Goal: a density of 6.41 g/cm³ (within 0.01 g/cm³) for Cr2PdRuP4 (P-3m1), reached by changing the biaxial strain in the (0001) plane. Calculations were done with PBE in VASP. Only the settings -2.4, -1.2, 0, +1.2 and +2.4 % were available for the runs.

At 0 %, the first calculation gave 6.59 g/cm³.

Because stretching a crystal usually lowers its density and the last result was too high, the next setting followed directly: +2.4 %. Its run gave 6.41 g/cm³.

It lay within the tolerance, and the search stopped there.